## Search among crystals of space group Cm for a target maximum zone-centre phonon frequency without LO shift

The aim is to find, among 11 crystals of space group Cm, one with a maximum zone-centre phonon frequency without LO shift of 474.51 cm⁻¹ ± 20.00 cm⁻¹. Candidates are calculated one by one with MACE-MPA-0 in MACE. The following table gives the volume per atom of every candidate. The values come from earlier calculations.

| candidate | volume per atom (Å³) |
|---|---|
| CaZnO2 | 14.555 |
| SnC7 | 10.712 |
| Ba4Cu2S3O3 | 22.707 |
| HfSnS4 | 25.745 |
| Al5BP3N3 | 13.887 |
| In6As5P | 29.148 |
| MgSn5O6 | 18.737 |
| ScAl3Ga2N6 | 11.545 |
| Mg2InAgSe4 | 28.087 |
| MgZnCdO3 | 13.761 |
| Fe3Co2Ni2 | 11.491 |

Among crystals of space group Cm, earlier results link a larger volume per atom to a lower maximum zone-centre phonon frequency without LO shift in most cases. We use this to choose. First candidate: ScAl3Ga2N6. Result: 716.04 cm⁻¹. This is too high. A crystal with a larger volume per atom is next: MgSn5O6, with 18.737 Å³. It gives 510.49 cm⁻¹. The value is above the target, so we pick a larger volume per atom. Ba4Cu2S3O3 has 22.707 Å³ and gives 467.06 cm⁻¹. This meets the target of 474.51 cm⁻¹. The search ends here.